Data for films that contain mercury: locating a given ionisation energy

The aim is to find which of 9 films that contain mercury has an ionisation energy of 4.839 eV, to within 0.030 eV. The ionisation energy is calculated with PBE in GPAW, one candidate at a time. All crystal structures were relaxed beforehand with PBEsol.

The table below gives the band gap of each candidate, taken from earlier calculations.

```
candidate         crystal structure    film  band gap (eV)
HgSe(11-20)                wurtzite  10.9 Å            0.6
Hg2TeSe(110)                 Pmc2_1   7.7 Å            0.7
MgHg2SeS2(11-20)               P3m1   6.3 Å            1.4
MnHgTe2(11-20)                  R3m   4.5 Å            0.3
MgZnHgTe3(100)                 Imm2   8.9 Å            1.4
Hg3SeS2(100)                  I-4m2   8.4 Å            0.7
Hg2P3Cl(001)                   C2/c   3.7 Å            2.0
ZnHgS2(11-20)                  P3m1   7.9 Å            1.6
CdHgTeS(11-20)                 P3m1   4.4 Å            1.9
```

In earlier results for films that contain mercury, a higher ionisation energy was mostly found where the band gap was larger. This relation, limited to films that contain mercury, is used to select candidates.

The search starts with Hg3SeS2(100), which gives 5.386 eV. Too high, so the search moves to a smaller band gap. MnHgTe2(11-20), at 0.3 eV, yields 4.361 eV. A linear estimate based on the last two results puts the required band gap at about 0.5 eV. The nearest candidate left is HgSe(11-20), with 0.6 eV, and the calculation gives 5.334 eV. Summary of the unsuccessful search: according to the rule used and the results to date, the required band gap lies between 0.3 eV and 0.6 eV. No candidate left untried falls in that range. Closest value: 4.361 eV, obtained for MnHgTe2(11-20).